**Selecting the share of N replaced by C for a given longitudinal speed of sound in HfN (rock salt)**

This section seeks the share of N replaced by C for which HfN (rock salt) attains a longitudinal speed of sound of 5.784 km/s, allowing a deviation of 0.040 km/s. The longitudinal speed of sound is calculated with SevenNet-0 using SevenNet 0.13.0. Runs were possible at 0, 25, 50, 75 and 100 % only, and the discussion below is confined to these settings.

A first run is made at 25 %, yielding 5.501 km/s. Because the value is too low and one run does not show which way to move, a second setting, 75 %, is tried. The result there is 5.909 km/s. Drawing a straight line through the two most recent results, the target would be met at approximately 60 %. The calculation is therefore made at 50 %, the nearest available setting, and gives 5.712 km/s. Although the target of 5.784 km/s falls between the results obtained for 50 % and 75 %, which are neighbouring settings, neither result lies within the tolerance. Of the two, 50 % comes closest, giving 5.712 km/s. A straight line drawn between the two results would meet the target at roughly 59 %.